## Finding the biaxial strain in the (001) plane that gives Si3Ge3N8 (Cc) a wanted band gap

Question: what biaxial strain in the (001) plane gives Si3Ge3N8 (Cc) a band gap of 3.220 eV, within 0.030 eV? Runs at several settings with r2SCAN in the unnamed code answer it. Before these calculations, the structures had been relaxed with PBE. The available settings are -0.75, 0, +0.75 and +1.5 %. Runs at other values are not possible.

Run 1 is at 0 %. It gives 3.587 eV. Too high. One run alone does not tell which way to move, so a second run follows at +0.75 %, giving 3.414 eV. From the last two results, a straight line meets the target at roughly +1.59 %. The run at +1.5 %, the closest available, gives 3.224 eV. The result falls within the tolerance. No further runs are needed.

All runs from this search are collected below in the order they were carried out.

| strain (%) | band gap (eV) |
|---|---|
| 0 | 3.587 |
| 0.75 | 3.414 |
| 1.5 | 3.224 |